Goal: a density of 9.198 g/cm³ for Cu3AuSn4 (P2/m), within 0.007 g/cm³, by adjusting the biaxial strain in the (001) plane. All runs use PBEsol in VASP. The available settings are 0, +0.5, +1 and +1.5 %. I cannot run the calculation at any other value.

My first run is at 0 % and gives 9.240 g/cm³. So far the result has been too high. Stretching a crystal usually lowers its density, which is why I chose +1 % for the next run. The result was 9.176 g/cm³. The straight line through the last two results crosses the target at about +0.66 %. At the nearest setting, +0.5 %, I get 9.210 g/cm³. This search found no setting within the tolerance. The target, 9.198 g/cm³, lies between the results of the neighbours +0.5 % and +1 %. I keep +0.5 % as the closest, with 9.210 g/cm³, and a linear estimate between the two gives about +0.68 %.

I collect all of the runs in the following table, in the order in which they were made.

| strain (%) | density (g/cm³) |
|---|---|
| 0 | 9.240 |
| 1 | 9.176 |
| 0.5 | 9.210 |